## Which biaxial strain in the (0001) plane gives Si6GePb2C7 (P3m1) the desired volume per atom

The goal is a volume per atom of 13.858 Å³ for Si6GePb2C7 (P3m1), within 0.050 Å³. We vary the biaxial strain in the (0001) plane and calculate with rev-vdW-DF2 in Quantum ESPRESSO 7.5. Calculations are available only at -3.6, -2.4, -1.2 and 0 %.

At -3.6 %, the result is 12.914 Å³. The value so far is too low. Since stretching a crystal usually gives it more volume, the next run uses -2.4 %. It gives 13.221 Å³.

Drawing a straight line through the last two results points to about +0.1 %. At the nearest setting, 0 %, the result is 13.839 Å³. It matches the target of 13.858 Å³ within the tolerance. No further runs are needed.